The question is which of 10 crystals that contain arsenic has a band gap of 0.7 eV, within 0.1 eV. I calculate the band gap with PBE+D3(BJ) in ABINIT 10.8.3, one candidate at a time. I relaxed the crystal structures beforehand with PBEsol, a different method from the one behind these values.

I start from the known mean atomic mass of the candidates, listed here.

| candidate | structure | mean atomic mass (u) |
|---|---|---|
| Al4SbAsP2 | I-4 | 45.8 |
| Al3InAs2P2 | Fmm2 | 50.9 |
| Al2Ga2B3As7 | I-4m2 | 53.6 |
| GaInAs2 | R3m | 83.6 |
| AlIn3As2P2 | Fmm2 | 72.9 |
| AlInAsP | I2_12_12_1 | 61.9 |
| Al4SbAs2P | I-4 | 51.3 |
| Al2AsP | P-4m2 | 40.0 |
| Al2Ga3As2P3 | Imm2 | 50.6 |
| CaAuAs | P6_3/mmc | 104.0 |

The choice follows a trend from earlier results for crystals that contain arsenic: a higher mean atomic mass mostly comes with a smaller band gap.

GaInAs2 goes first, at 0.0 eV.

Since the result lies below the target, I pick Al2Ga2B3As7, whose mean atomic mass is lower at 53.6 u. It gives 0.6 eV.

That is within the tolerance, so this is the crystal the search was for.